# Determination of the biaxial strain in the (10-10) plane at which Ti4W5 (P-3m1) attains a prescribed volume per atom

At which biaxial strain in the (10-10) plane does the volume per atom of Ti4W5 (P-3m1) come to 15.81 Å³, within 0.03 Å³? Calculations with r2SCAN, carried out in VASP, are used to answer this. Runs are possible at -2, -1, 0, +1 and +2 %, and at no intermediate or other setting.

The search begins at 0 %, where the result is 16.07 Å³. It is known that stretching a crystal usually gives it more volume. As the value so far is too high, the next setting lies on the side this indicates, and the run at -1 % gives 15.90 Å³.

The change was in the right direction but too small. Moving further, to -2 %, gives 15.74 Å³. The search ends without a setting that reaches 15.81 Å³ within the tolerance. Between the neighbouring settings -2 % and -1 % the target is crossed, but neither result is close enough. Of the two, -2 % comes closest with 15.74 Å³. Interpolating linearly gives about -1.6 %.

The table below summarises every run described so far, arranged in the order of execution.

```
strain (%),volume per atom (Å³)
0,16.07
-1,15.90
-2,15.74
```